Here the task was to find, among 8 crystals that contain selenium, a crystal with a Young's modulus of 89.0 GPa (tolerance 3.0 GPa). We worked through them one by one with r2SCAN calculations in the unnamed plane-wave code. The table below gave the volume per atom for every candidate, taken from earlier calculations.

```json
[
  {"candidate": "Hg4Se3S (Cm)", "volume per atom (Å³)": 28.669},
  {"candidate": "ZnAlInSe4 (I-4)", "volume per atom (Å³)": 25.690},
  {"candidate": "AlInCu2Se4 (I-4)", "volume per atom (Å³)": 23.054},
  {"candidate": "ZnBe3Se4 (P-43m)", "volume per atom (Å³)": 18.549},
  {"candidate": "LiInCo4Se8 (F-43m)", "volume per atom (Å³)": 19.531},
  {"candidate": "SrMnSeO6 (P312)", "volume per atom (Å³)": 12.525},
  {"candidate": "Cs2SeBr6 (Fm-3m)", "volume per atom (Å³)": 35.791},
  {"candidate": "GaInSe3 (R32)", "volume per atom (Å³)": 23.679}
]
```

We relied on a trend from earlier results for crystals that contain selenium: a larger volume per atom mostly came with a lower Young's modulus.

The search began with ZnBe3Se4, at 117.0 GPa. Since the result was above the target, we moved to a larger volume per atom and took AlInCu2Se4 (23.054 Å³), which gave 70.8 GPa. Joining the last two results with a straight line, we put the target at a volume per atom of roughly 21.279 Å³. We took LiInCo4Se8, the closest one left at 19.531 Å³, and got 95.4 GPa. So this is where the search ended. From the results so far and the rule we followed, the crystal we wanted should have had a volume per atom between 19.531 Å³ and 23.054 Å³, but none of the untried candidates fell in that range. The closest we got was LiInCo4Se8, at 95.4 GPa, and that was after three runs.